The question is which biaxial strain in the (0001) plane brings the density of W2MoN3 (R3) to 12.020 g/cm³, within 0.020 g/cm³. It is answered with PET-MAD-S 1.6 in UPET. Values are available at -1.6, -0.8, 0, +0.8 and +1.6 %. Other settings have no entries.

At -0.8 %, the first run gives 11.910 g/cm³.

Because stretching a crystal usually lowers its density, a value that is too low calls for a move to -1.6 %. The run with -1.6 % gives 12.008 g/cm³.

This is within the tolerance. The search ends here.